# Finding a target formation energy among crystals that contain aluminium

This section looks for a formation energy of -1.4439 eV/atom, within 0.1000 eV/atom, among 10 crystals that contain aluminium. We compute the formation energy of each candidate separately, with MACE-MPA-0 in MACE 0.3.16.

The table below gives the volume per atom of every candidate. These values come from earlier calculations.

| candidate | structure | volume per atom (Å³) |
|---|---|---|
| LaScAlGaO6 | R3 | 11.153 |
| Ti3AlRu4 | Im-3m | 14.290 |
| Al2O3 | Pbcn | 8.536 |
| Y4AlGaAs6 | P3m1 | 30.623 |
| Al2AgAu | P-1 | 17.305 |
| Al5Mo | P6_322 | 15.171 |
| AlPO4 | C222_1 | 16.049 |
| TiAl2Ru | Heusler | 14.739 |
| AlIrBi2O6 | P4/mmm | 11.827 |
| AlPd8 | I4/mmm | 15.203 |

Earlier results for crystals that contain aluminium show that those with a larger volume per atom mostly have a higher formation energy. This guides the choice of candidate.

AlPd8 is calculated first. It gives -0.3019 eV/atom. This lies above the target. We therefore try Al2O3, whose volume per atom is smaller, at 8.536 Å³. Its result is -3.0785 eV/atom. By a straight line through the last two results, the target needs a volume per atom of about 12.461 Å³. We pick AlIrBi2O6, whose volume per atom of 11.827 Å³ is closest. It gives -1.4092 eV/atom. The crystal matches the target within the tolerance. The search ends.